**Screening crystals that contain gallium for a target formation energy**

This brief searches 10 crystals that contain gallium for a formation energy of −0.196 eV/atom within 0.020 eV/atom. Candidates are calculated one by one with PET-OMat-S in UPET.

The table sets out the mean nearest-neighbour distance of every candidate, as known from earlier calculations.

| candidate | structure | mean nearest-neighbour distance (Å) |
|---|---|---|
| GaCuTeS | Pm | 2.3936 |
| Ga5InAs6 | P3m1 | 2.5019 |
| Al3GaB2P6 | Cm | 2.1507 |
| GaCuRe2 | P4/mmm | 2.6033 |
| TaGaSe4 | Cmmm | 2.5284 |
| YGaIn2N4 | Pmm2 | 2.2803 |
| Ga3In3Sb2As4 | Cm | 2.5832 |
| AlGa6In5Sb9As3 | Cm | 2.6523 |
| CrGa8W | C2/m | 2.6375 |
| Sc2GaInN4 | Cmmm | 2.2098 |

The choice is guided by earlier results for crystals that contain gallium: where the mean nearest-neighbour distance is larger, the formation energy is mostly higher too.

Candidate one is Sc2GaInN4: −0.864 eV/atom. As the value is below the target, Ga3In3Sb2As4 is chosen next for its larger mean nearest-neighbour distance of 2.5832 Å. It yields −0.195 eV/atom. The result is close enough to the target, and the search among crystals stops here.